Which of 9 crystals of space group Pmm2 that contain arsenic has a density of 12.565 g/cm³, within 0.090 g/cm³? To find out, we calculate the density of one candidate after another with PET-OMat-S in UPET. The mean atomic mass of each candidate is already known and is listed in the following table.

```json
[
  {"candidate": "GaInBiAs", "mean atomic mass (u)": 117},
  {"candidate": "Al4As3P", "mean atomic mass (u)": 45},
  {"candidate": "In4As3P", "mean atomic mass (u)": 89},
  {"candidate": "AlIn3As2P2", "mean atomic mass (u)": 73},
  {"candidate": "Al2In4As3P3", "mean atomic mass (u)": 69},
  {"candidate": "Al2SbAs", "mean atomic mass (u)": 63},
  {"candidate": "Al5GaAs6", "mean atomic mass (u)": 55},
  {"candidate": "Ga4As3P", "mean atomic mass (u)": 67},
  {"candidate": "TaWAs2", "mean atomic mass (u)": 129}
]
```

The choice of candidates is guided by earlier results for crystals of space group Pmm2 that contain arsenic, in which a higher mean atomic mass mostly came with a higher density.

1. We start with In4As3P, which gives 5.148 g/cm³.
2. To bring the value up, we go to a higher mean atomic mass. The candidate TaWAs2, at 129 u, gives 12.570 g/cm³.

This is within the tolerance: TaWAs2 has a value of 12.570 g/cm³.